For SiS2 (P2_1/c), the share of Si replaced by In is sought at which the distance to the site's neighbours equals 2.4672 Å, with a tolerance of 0.0040 Å. The values are obtained from calculations with r2SCAN+D3(BJ) in the unnamed plane-wave code. Calculations can be performed only at the following settings: 0, 6.25, 12.5 and 25 %.

The starting point is 25 %, which gives 2.4884 Å. A result above the target at the outermost setting leaves only one direction open for the search. The calculation proceeds to 6.25 %, which gives 2.4574 Å. Drawing a straight line through the two most recent runs gives an estimate of about 12.2 %. Of the available settings, 12.5 % lies nearest, and the run there gives 2.4681 Å. The run at 12.5 %, giving 2.4681 Å, satisfies the target of 2.4672 Å after three runs.

All of the runs are collected below, in the sequence in which they were made.

| share replaced (%) | mean distance to neighbours (Å) |
|---|---|
| 25 | 2.4884 |
| 6.25 | 2.4574 |
| 12.5 | 2.4681 |